The aim is to find, among 10 crystals of two elements, one with a density of 6.218 g/cm³, within 0.200 g/cm³. Candidates are calculated one at a time with r2SCAN+SOC in the unnamed plane-wave code.

Below, the known mean atomic mass is given for each candidate.

```
candidate    structure  mean atomic mass (u)
SiGe       zinc blende                    50
BiO2              C2/c                    80
InAs         rock salt                    95
TiCu2             Cmcm                    58
Al2Ru             Cmcm                    52
NbS          NiAs type                    62
IrO2            rutile                    75
Cu3As       Cu3Au type                    66
Ta3C2            P-3m1                   113
AlCu3       Cu3Au type                    54
```

Guiding the choice here is a trend from earlier results for crystals of two elements, in which a higher mean atomic mass mostly comes with a higher density. The search begins with BiO2, which gives 9.302 g/cm³. TiCu2 follows, as its mean atomic mass of 58 u is lower and the last result was too high. The result is 7.416 g/cm³. Too high. Next comes SiGe, whose mean atomic mass is lower at 50 u, and it gives 3.923 g/cm³. The last two results, joined by a straight line, suggest a mean atomic mass near 55 u. Next is AlCu3 (54 u), the closest remaining, with 7.479 g/cm³. A straight line through the last two results puts the target at a mean atomic mass of about 53 u. Of those left, Al2Ru comes nearest (52 u), and it gives 6.242 g/cm³. That value lies within the tolerance, and the search among crystals ends here after five runs.